Tuning the lattice parameter a of CdHgTeS (P3m1) by share of Te replaced by Se

Using LAMMPS 22 Jul 2025 with Stillinger-Weber, we change the share of Te replaced by Se for CdHgTeS (P3m1) until its lattice parameter a lies within 0.01 Å of 4.24 Å. Only 0, 33.3, 66.7 and 100 % are available as settings for the runs.

The run at 66.7 % comes first and returns 4.26 Å.

Since one run cannot tell which way lowers the value, the next run is at 0 %, giving 4.36 Å.

Since the step went the wrong way, 100 % on the other side is next. It gives 4.21 Å.

Result: no suitable setting. The target 4.24 Å falls between the results of the adjacent settings 66.7 % and 100 %, both outside the tolerance. Best is 66.7 %, with 4.26 Å, and a linear estimate gives about 80 %.

The following table gives every run described above, listed in the order of execution.

| share replaced (%) | a (Å) |
|---|---|
| 66.7 | 4.26 |
| 0 | 4.36 |
| 100 | 4.21 |